Shear strain between [010] and [001] required for a target minimum direct gap of AlGaBP3 (C222_1)

The shear strain between [010] and [001] is sought at which AlGaBP3 (C222_1) has a minimum direct gap of 1.289 eV within 0.010 eV. Each run is a PBEsol calculation in GPAW 26.7.0. Geometries come from a prior relaxation with PBE. The accessible settings are limited to 0, +1.5, +3 and +4.5 %.

First run: 0 %, with 1.331 eV. With the first run at an extreme setting giving too high a value, the search can continue on one side only. It continues with +3 %, which gives 1.266 eV. A linear estimate from the last two runs puts the target near +1.9 %. The closest setting available is +1.5 %, which gives 1.317 eV. No setting meets the tolerance. The target 1.289 eV lies between the results for +1.5 % and +3 %, but neither is close enough. The nearest is +3 %, with 1.266 eV. Linear interpolation reaches the target at about +2.3 %.